### Target strain normal to the plane of Fe2PO5 (I4_1/amd): scan over biaxial strain in the (001) plane

The task was to find the biaxial strain in the (001) plane at which the strain normal to the plane of Fe2PO5 (I4_1/amd) reached -2.188 %, within 0.200 %. This was answered with calculations using PBEsol in VASP 6.6.1. Runs were limited to -2, -1, +1 and +2 %, and the answer was sought among these settings only.

A first run was made at -1 %. It gave 1.206 %. The next setting followed from physics: a crystal that is stretched in a plane usually gets thinner across it. As the value was too high, we ran +1 %, which gave -1.168 %. From the last two runs, a linear estimate placed the target near +1.9 %. We used the closest available setting, +2 %, and obtained -2.308 %. This was close enough to the target, and we stopped the search at that point.

The table below lists all runs described above, in the order in which they were made.

\begin{tabular}{lr}
\hline
strain (\%) & normal strain (\%) \\
\hline
-1 & 1.206 \\
1 & -1.168 \\
2 & -2.308 \\
\hline
\end{tabular}